Goal: find the biaxial strain in the (001) plane at which the volume per atom of VWSi2Ge2 (P4/mmm) reaches 14.373 Å³, within 0.040 Å³. Calculations with r2SCAN in GPAW answer this. Calculations are available at -2, -1, 0, +1 and +2 % and at no other settings.

First run at 0 % gives 13.922 Å³. Next run: +2 %, chosen because the value is too low and stretching a crystal usually gives it more volume. It gives 14.371 Å³. The search ends with this run, as the result lies within the tolerance.